We search 12 crystals of space group Cm for one with an effective electron mass of 0.338 mₑ to within 0.040 mₑ, computing each candidate in turn with GLLB-SC in GPAW 26.7.0. Prior relaxation of the structures used r2SCAN.

The candidates and their band gap, as obtained in earlier calculations, are:

```
candidate      band gap (eV)
CdHgS2                 1.101
Cd5HgS6                1.835
Mg3ZnCd2Se3S3          3.217
Al5GaSb6               1.488
Ga2AsP                 1.873
Cd5PbS6                2.081
Ge2Bi2Se5              0.879
MgZnCd2Te4             2.000
YScC3N6                4.239
Cd3HgSe2S2             1.124
ZrTi2GeO8              4.729
Zn4TeS3                1.721
```

Prior data on crystals of space group Cm link a larger band gap with a larger effective electron mass in most cases. This relation directs the search.

The first candidate is Al5GaSb6, with an effective electron mass of 0.142 mₑ. This is too low, so a crystal with a larger band gap follows: MgZnCd2Te4, with 2.000 eV. It gives 0.122 mₑ. MgZnCd2Te4 departs from the rule of thumb, as its result lies further from the target. Factors beyond band gap play a role. Since the value lies below the target, we choose Cd5PbS6, a crystal with a larger band gap (2.081 eV). It returns 0.325 mₑ. The search concludes with this crystal, which matches the target.